Our question concerns GeO2 (rutile): what strain along [100] under uniaxial stress brings its maximum zone-centre phonon frequency without LO shift to 790.3 cm⁻¹, give or take 0.8 cm⁻¹? To find out, we run PBE calculations in Quantum ESPRESSO. For this task, the runs have been set up at -1.6, -0.8, 0, +0.8 and +1.6 % and at no other settings.

The first calculation, at 0 %, yields 786.7 cm⁻¹. This is too low, and from a single run we cannot tell which way to go, so we make a second run at −0.8 %. It gives 790.4 cm⁻¹. This meets the target of 790.3 cm⁻¹ within the tolerance, and the search is complete.